To find which of 10 crystals of space group C2/m that contain carbon reaches a longitudinal speed of sound of 7.209 km/s to within 0.100 km/s, candidates were calculated in turn using PET-MAD-S 1.6 as implemented in UPET.

The mean atomic mass of each candidate is already known and is listed in the following table.

| candidate | mean atomic mass (u) |
|---|---|
| HfTa3C2 | 124.23 |
| Ti3CN2 | 30.60 |
| Ta3Al2C5 | 65.69 |
| HfTaC2 | 95.87 |
| ZrHf5C2N4 | 88.64 |
| TiTa3C2 | 102.46 |
| Zr4TiC5 | 47.28 |
| Zr8SiCN6 | 53.37 |
| ZrTa6C7 | 90.07 |
| ZrTa3C2 | 109.68 |

Earlier results for crystals of space group C2/m that contain carbon show that those with a higher mean atomic mass mostly have a lower longitudinal speed of sound, and this trend guided the choice. A calculation for Zr8SiCN6, the first candidate, yields 7.337 km/s. The value being too high, the search turns to ZrHf5C2N4, which has a higher mean atomic mass (88.64 u). Its calculated value is 5.857 km/s. The result lies below the target, and the search moves to a lower mean atomic mass. For Ta3Al2C5 (65.69 u) the calculation yields 7.208 km/s. The target is reached by Ta3Al2C5, whose value is 7.208 km/s.